## Finding the strain along [001] under uniaxial stress that gives V2Co3Cu3 (C2/m) the density we want

Which strain along [001] under uniaxial stress gives V2Co3Cu3 (C2/m) a density of 8.901 g/cm³, to within 0.004 g/cm³? We find out by calculating with PBEsol in Quantum ESPRESSO. The runs are limited to -4.5, -3, -1.5 and 0 %, and nothing in between.

The first run, at -4.5 %, gives 8.925 g/cm³. Right now we are too high. Here the physics helps: stretching a crystal usually lowers its density. That points us to -1.5 %, which gives 8.872 g/cm³. A straight line through our last two results says about -3.1 %. We pick -3 %, the setting nearest to it, and get 8.901 g/cm³. That falls inside the tolerance around the target, and we are done after three runs.